We seek, among 11 crystals that contain sulfur, one with a maximum zone-centre phonon frequency without LO shift of 335 cm⁻¹ (tolerance 5 cm⁻¹). Candidates are calculated one by one with PET-OMat-S in UPET. From earlier calculations, the volumes per atom of the candidates are as follows.

```
candidate             volume per atom (Å³)
AgBiS (Pnma)                        29.020
CuHgSeS (P3m1)                      23.576
MgZnSeS (P3m1)                      23.440
ZnAl2S4 (spinel)                    18.312
Mg2HgSe2S (I-4m2)                   26.786
MgCdCu4Sn2S8 (P-42m)                21.374
NiPdS2 (Pmm2)                       17.538
TiRuS4 (Cmmm)                       18.698
LaYS3 (P3m1)                        25.212
Al3Fe3S4O4 (R3m)                    13.989
InCo3PbS2 (R-3m)                    16.461
```

Earlier results suggest that, for crystals that contain sulfur, a larger volume per atom usually comes with a lower maximum zone-centre phonon frequency without LO shift, so we choose accordingly. The calculation for TiRuS4, taken first, gives 406 cm⁻¹. Above target, so the next candidate has a larger volume per atom. This is MgCdCu4Sn2S8, at 21.374 Å³, giving 353 cm⁻¹. From the last two results, a straight line places the target at about 22.283 Å³ in volume per atom. We take MgZnSeS (23.440 Å³) and obtain 333 cm⁻¹. The result agrees with the target of 335 cm⁻¹ within the tolerance, so this is the crystal sought.